Tuning the density of HgTe (zinc blende) by share of Te replaced by S

The target is a density of 7.824 g/cm³ for HgTe (zinc blende), within 0.006 g/cm³. We calculate with PBEsol in Quantum ESPRESSO to locate the share of Te replaced by S that gives it. Runs are available at 0, 25, 50, 75 and 100 % and at no other setting.

The search begins at 50 %, which gives 7.782 g/cm³.
This is too low, and one run does not show which way to go, so we try 100 % next. It gives 7.588 g/cm³.
The last step goes the wrong way, so we try 25 %, on the other side. It gives 7.826 g/cm³.
That meets the target of 7.824 g/cm³ within the tolerance, and the search stops after three runs.
Exactly 7.824 g/cm³ would follow, by interpolation between the runs, at about 26.1 %.